The thickness of a film with (11-20) faces at which LaYO3 (P3m1) reaches the target electron affinity

The aim is to find the thickness of a film with (11-20) faces at which LaYO3 (P3m1) has an electron affinity of 1.23 eV, to within 0.01 eV. Each run uses PBE in CP2K 2026.2. Results can be obtained at 3.8, 5.7, 7.6 and 9.5 Å, but not at intermediate settings.

The search begins at 3.8 Å, which gives 1.48 eV. A value too high at the extreme setting leaves settings on one side only. Of these, 5.7 Å comes next. Its result is 1.29 eV. The last step went the right way but not far enough. The next run, at 7.6 Å, gives 1.26 eV. The direction was right and the step too short. At 9.5 Å, further on, the value is 1.23 eV. With the target at 1.23 eV, the result falls within the tolerance. The search therefore stops.